## Strain along a shortest lattice vector under uniaxial stress required for a given band gap of W2SeS3 (single layer)

This memo describes a search for the strain along a shortest lattice vector under uniaxial stress at which W2SeS3 (single layer) has a band gap of 2.11 eV, with a tolerance of 0.01 eV. The calculations use GFN1-xTB in tblite 0.8.0. Calculations are available only at the following settings: 0, +0.5, +1 and +1.5 %.

The first run, at 0 %, gives 2.14 eV.

The first run used the setting at one end of the available range, and its result was too high. Only settings on one side therefore remain, and the next run uses +0.5 %. It gives 2.11 eV. The result is close enough to the target, and the search stops after two runs.